## Finding the strain along [010] under uniaxial stress that gives AlGa3O6 (Cm) its target volume per atom

At which strain along [010] under uniaxial stress does the volume per atom of AlGa3O6 (Cm) hit 10.56 Å³, within 0.01 Å³? We find out by running PBE calculations in VASP. For this study, runs are limited to -1.6, -0.8, 0, +0.8 and +1.6 %, with nothing in between.

We start at 0 % and get 10.60 Å³. So far the result is too high. We know that stretching a crystal usually gives it more volume, so that points to -1.6 % as the next setting. It gives 10.51 Å³. The straight line through the two most recent runs hits the target around -0.71 %. At -0.8 %, the nearest available setting, we get 10.56 Å³. The search ends here after three runs: -0.8 % gives 10.56 Å³, within tolerance of the target of 10.56 Å³.